The share of Pd replaced by Ag at which FePd (R-3m) reaches a target lattice parameter c

For FePd (R-3m), we search for the share of Pd replaced by Ag that gives a lattice parameter c of 13.140 Å within 0.008 Å. The calculations use PBE in the unnamed code. The available settings are 0, 6.25, 12.5 and 25 %, and no others.

Our first run uses 6.25 % and returns 13.087 Å.

The result falls short of the target, but one run alone does not indicate the direction. A second run at 25 % gives 13.211 Å.

From a linear estimate through the last two runs, the target lies at about 14.3 %. The closest setting we can use is 12.5 %, which gives 13.137 Å.

With this value inside the tolerance, no further run is needed.